The task is to find, among 13 crystals that contain tin, one with a minimum direct gap of 1.905 eV within 0.100 eV. Each candidate is calculated in turn with r2SCAN in VASP.

For each candidate, earlier calculations provide the mean nearest-neighbour distance:

```
candidate,structure,mean nearest-neighbour distance (Å)
Ca2TiSnO6,Pmm2,2.0256
CsSnI2Br,Pmmm,3.2679
Si4GeSn3,P-43m,2.5052
GaSnBr5,Immm,2.5773
Lu2SnTe,I-42d,2.9258
ZrGe2SnO6,Fm-3m,2.1879
K2SnPbO4,P-6m2,2.2148
SnSiO4,Pmmm,1.8738
Ga4SnSe7,Pc,2.4283
Li4Cd2GeSnS8,Pm,2.3636
ZnSnS2,P-4m2,2.4703
Ba3Nb2SnO9,P6_3/mmc,2.1605
SnSO3,P2_1/m,1.6788
```

Since earlier results for crystals that contain tin mostly pair a larger mean nearest-neighbour distance with a smaller minimum direct gap, this trend directs the search.

The search begins with Ca2TiSnO6, which gives 3.627 eV. Too high. Next is Lu2SnTe, chosen for its larger mean nearest-neighbour distance of 2.9258 Å, and it gives 0.601 eV. From the last two results, a linear estimate points to a mean nearest-neighbour distance of about 2.5379 Å. Of the remaining crystals, Si4GeSn3, at 2.5052 Å, is nearest. It gives 0.692 eV. To bring the value up, Ba3Nb2SnO9 is taken next, since its mean nearest-neighbour distance is smaller (2.1605 Å). The result is 2.243 eV. Drawing a straight line through the last two results gives a mean nearest-neighbour distance of about 2.2356 Å for the target. Next, then, is K2SnPbO4 (2.2148 Å), with 1.474 eV. The result lies below the target, so ZrGe2SnO6, whose mean nearest-neighbour distance is smaller at 2.1879 Å, is tried. It gives 1.920 eV. Here the crystal meets the target of 1.905 eV, and no further candidates need checking.